Among 12 crystals of three elements, the task is to find one with a minimum direct gap of 0.4 eV, within 0.1 eV. Candidates were run with LDA in CP2K 2026.2, one by one. Structures were relaxed with PBEsol first, and the properties were then calculated on those fixed structures with a different method. For each candidate the mean atomic mass is already known. It is listed here.

| candidate | mean atomic mass (u) |
|---|---|
| Ti3N2O3 (Cmc2_1) | 27 |
| Cd5PbS6 (P3m1) | 80 |
| PbSO3 (Pnma) | 57 |
| TiSi3C4 (P-4m2) | 23 |
| GaAlP2 (P3m1) | 40 |
| ScAlO3 (R32) | 24 |
| MgZn7O8 (P3m1) | 38 |
| Al2PbS4 (Cccm) | 56 |
| Pb2TeSe (Pmc2_1) | 155 |
| CaZn2As2 (P-3m1) | 64 |
| Al4Sb3As (Cm) | 69 |
| MgZn4O5 (R3m) | 37 |

Within crystals of three elements, the mean atomic mass and the minimum direct gap have mostly moved in opposite directions in earlier results: a higher mean atomic mass, a smaller minimum direct gap. That helps decide where to look.

1. First in line is TiSi3C4. Its minimum direct gap is 1.4 eV.
2. That is too high, so a crystal with a higher mean atomic mass comes next: Al2PbS4, with a mean atomic mass of 56 u. It gives 2.4 eV.
3. The result for Al2PbS4 moved away from the target, against the rule of thumb, so the mean atomic mass is not all that matters. The search continues. Since the value is too high, the next candidate should have a higher mean atomic mass. That is Cd5PbS6, at 80 u, and it yields 1.0 eV.
4. Above the target, so the search turns to a higher mean atomic mass. For Pb2TeSe, with a mean atomic mass of 155 u, the result is 0.3 eV.

This crystal is the one we were looking for, so the search stops here.